Candidates are drawn from 11 films that contain gold, and for each in turn the net spin moment per atom is calculated with r2SCAN in VASP. The aim is a value of 1.58 μB, within 0.05 μB. The calculations start from structures relaxed beforehand with PBEsol.

The table below lists the density of states near the Fermi level for each candidate, taken from earlier calculations.

```
candidate,crystal structure,film,DOS within 0.2 eV of the Fermi level (states/eV per atom)
HfMnAu(001),–,"12 Å, Mn at the surface",0.50
Ni2Au(0001),–,"12 Å, Au at the surface",1.15
Ni3Au2(0001),–,"10 Å, Au at the surface",0.93
NdAu2Si2(100),I4/mmm,4.3 Å,0.80
Ti3Au2Pt(110),–,"7 Å, Pt at the surface",0.92
TiAu2(001),I4/mmm,4.2 Å,0.78
TiAu(110),–,"7 Å, Au at the surface",0.84
MnAu2(001),I4/mmm,13.0 Å,0.38
MnAu4(110),I4/m,9.1 Å,0.29
Gd10Y5Au3Te12(001),–,"9 Å, Gd at the surface",0.49
Ni2Au3(111),–,"12 Å, Ni at the surface",0.49
```

Within films that contain gold, earlier work shows that a smaller net spin moment per atom is mostly found together with a higher density of states near the Fermi level, and candidates are chosen accordingly.

Starting with Ni3Au2(0001), one obtains 0.42 μB.

The result falls short of the target. The next candidate is therefore Gd10Y5Au3Te12(001), whose density of states near the Fermi level is lower at 0.49 states/eV per atom, and it yields 2.50 μB.

A linear estimate from the last two results places the target near a density of states near the Fermi level of 0.68 states/eV per atom. The closest remaining candidate is TiAu2(001), at 0.78 states/eV per atom, which yields 0.53 μB.

With the result below the target, HfMnAu(001) follows, having a density of states near the Fermi level of 0.50 states/eV per atom, which is lower. Its result is 1.59 μB.

This crystal meets the target within the tolerance and is the one sought, found after four runs.